# Targeting a specified volume per atom in TiC (rock salt) through control of isotropic strain

At what isotropic strain does TiC (rock salt) attain a volume per atom of 11.75 Å³, to within 0.20 Å³? Calculations with PBE in the unnamed plane-wave code are used to answer this. Within this study, a crystal can be evaluated at -5.76, -1.24, 0, +1.45 and +5.04 % only.

Starting at 0 %, one obtains 10.17 Å³. So far the value is too low. It is known that a stretched lattice has more volume per atom. The search therefore moves to +5.04 %, and the result is 11.79 Å³. This agrees with the target of 11.75 Å³ within the tolerance, and the search ends after two runs.